We searched for the strain along [111] under uniaxial stress that brings the density of Si3As4 (P-43m) to 4.226 g/cm³ within 0.008 g/cm³, using r2SCAN in GPAW. No setting other than -4.5, -3, -1.5 and 0 % can be run.

The run at 0 % comes first and gives 4.206 g/cm³. The value so far is too low. Since stretching a crystal usually lowers its density, the next setting is -3 %, which gives 4.288 g/cm³. The target lies between the results at -3 % and 0 %, so the next run is at -1.5 %. It gives 4.248 g/cm³. The target of 4.226 g/cm³ falls between the results for -1.5 % and 0 %, two adjacent settings, and neither result is within tolerance. So no setting fits. The closest is 0 % (4.206 g/cm³), and a straight line between the two meets the target at roughly -0.7 %.